Aim: a crystal among 9 crystals of space group Amm2 that contain phosphorus with a shear modulus of 103 GPa, within 3 GPa. Method: GFN1-xTB in tblite 0.8.0, one candidate at a time.

For each candidate the volume per atom is available from earlier calculations and is listed here.

```
candidate    volume per atom (Å³)
Al2Ga2SbP3                  22.88
B4AsP3                      12.25
Al2Ga2As3P                  22.46
AlGa3SbP3                   23.35
Al12SbAsP10                 21.67
Al8As5P3                    21.51
Al4AsP3                     21.45
B4SbP3                      13.10
B4BiP3                      13.81
```

For crystals of space group Amm2 that contain phosphorus, earlier results show the volume per atom and the shear modulus mostly moving in opposite directions: a larger volume per atom, a lower shear modulus. I choose the candidates with this in mind. For the first candidate, AlGa3SbP3, the result is 33 GPa. The last value is too low. I continue with B4BiP3, whose volume per atom of 13.81 Å³ is smaller, and get 104 GPa. This crystal is the one I was looking for, so the search ends here.